The aim is to identify, among 11 crystals that contain tin, one with a formation energy of -2.005 eV/atom (within 0.100 eV/atom), calculating candidates one after another with SevenNet-l3i5 in SevenNet.

Earlier calculations provide the volume per atom of each candidate, as given in the table below.

| candidate | volume per atom (Å³) |
|---|---|
| Ni3Pd3Sn2 (Pmm2) | 15.03 |
| In2AuSn2 (C222) | 25.97 |
| Si6SnC (P-42m) | 19.04 |
| Mg2Ti3SnO10 (Cm) | 12.15 |
| ZrSnSe3 (R3m) | 30.84 |
| Ba2ZrSnO6 (Fm-3m) | 15.00 |
| ZrSnO3 (cubic perovskite) | 14.79 |
| CaSnF4 (R-3m) | 15.47 |
| Ge4Sn (I-4m2) | 25.82 |
| MgRh2Sn (Heusler) | 16.03 |
| HfSn3O8 (C222) | 14.22 |

The choice of candidates was guided by earlier results for crystals that contain tin, in which those with a larger volume per atom mostly show a higher formation energy. Calculation starts with In2AuSn2, which gives -0.111 eV/atom. As the value is above the target, MgRh2Sn is chosen next for its smaller volume per atom of 16.03 Å³, and it gives -0.651 eV/atom. The value lies above the target. The search therefore moves to Mg2Ti3SnO10, whose volume per atom of 12.15 Å³ is smaller, and obtains -2.701 eV/atom. Next, HfSn3O8 is chosen, since its volume per atom of 14.22 Å³ lies nearest to 13.47 Å³, where a straight line through the last two results meets the target. It gives -2.061 eV/atom. The search thus ends with this crystal, which meets the target within the tolerance.